The question addressed here is which of 10 crystals of space group P-3m1 has a minimum direct gap of 0.35 eV, within 0.04 eV. The minimum direct gap is calculated for one candidate at a time with LDA in Elk 10.4.9. Prior to these calculations, the structures were relaxed with rev-vdW-DF2.

The table below gives the mean atomic mass, known in advance, for every candidate.

```
candidate    mean atomic mass (u)
Ge2Sb2Te5                  114.09
Y2Ge2O5                     44.79
Sc2Ge2Te5                   97.02
MgIn2H8                     23.82
SnSeS                       76.58
GeBi2Sb2Te7                135.61
HfSeS                       96.51
Sc2Ge2Se5                   70.00
PtSnS4                      73.67
Sc2Ge2O5                    35.02
```

For crystals of space group P-3m1, the minimum direct gap has been found in most cases to decrease as the mean atomic mass increases, which informs the selection of the next candidate.

The search begins with PtSnS4, for which the calculation gives 1.24 eV. Since the value exceeds the target, the search turns to a crystal with a higher mean atomic mass, namely Ge2Sb2Te5 (114.09 u). The result is 0.28 eV. The last two results, taken along a straight line, suggest a mean atomic mass near 111.14 u. Among those not yet calculated, Sc2Ge2Te5 comes closest at 97.02 u. Its result is 0.80 eV. Taken together with the guiding rule, the results place the mean atomic mass of the desired crystal between 97.02 u and 114.09 u, in keeping with the target of 0.35 eV. No candidate yet to be examined has a mean atomic mass in this range, and the search therefore concluded without a result. Of the crystals computed, Ge2Sb2Te5 came closest, with 0.28 eV.